Which of 14 crystals that contain selenium reaches a band gap of 1.08 eV within 0.08 eV? We answer this by calculating each candidate in turn with PBEsol in SIESTA. We take the crystal structures as relaxed with HSE06 and do not relax them again. Each candidate comes with a known mean atomic mass, listed below.

<table>
<tr><th>candidate</th><th>structure</th><th>mean atomic mass (u)</th></tr>
<tr><td>MgZnSe2</td><td>I-42d</td><td>62</td></tr>
<tr><td>HfCu2Se3</td><td>C2/m</td><td>90</td></tr>
<tr><td>GaCuSe2</td><td>I-42d</td><td>73</td></tr>
<tr><td>Sn2Pb3Se5</td><td>R-3m</td><td>125</td></tr>
<tr><td>Zn2AlAgSe4</td><td>I-42m</td><td>73</td></tr>
<tr><td>Ag2SiSe3</td><td>Cmc2_1</td><td>80</td></tr>
<tr><td>Zn4AlGaAg2Se8</td><td>Amm2</td><td>75</td></tr>
<tr><td>Sr5TeSe4</td><td>I4/m</td><td>88</td></tr>
<tr><td>Mg6Se5S</td><td>C2/m</td><td>48</td></tr>
<tr><td>Zn3Hg2Se5</td><td>Imm2</td><td>99</td></tr>
<tr><td>ScAgSeS</td><td>R3m</td><td>66</td></tr>
<tr><td>CuBSeS</td><td>I2_12_12_1</td><td>46</td></tr>
<tr><td>CuBSe2</td><td>I-42d</td><td>58</td></tr>
<tr><td>InAgSeS</td><td>R3m</td><td>83</td></tr>
</table>

The choice follows a trend in earlier results for crystals that contain selenium: a higher mean atomic mass usually comes with a smaller band gap. Our first calculation, on HfCu2Se3, returns 0.65 eV. The value falls short, so we move to Ag2SiSe3, with a lower mean atomic mass of 80 u. It returns 0.63 eV. The result for Ag2SiSe3 moves away from the target, against the rule of thumb, so the mean atomic mass is not all that counts. The search goes on. Since the value lies below the target, we choose a lower mean atomic mass and calculate ScAgSeS (66 u), which gives 1.08 eV. That matches the target of 1.08 eV, and the search stops after three runs.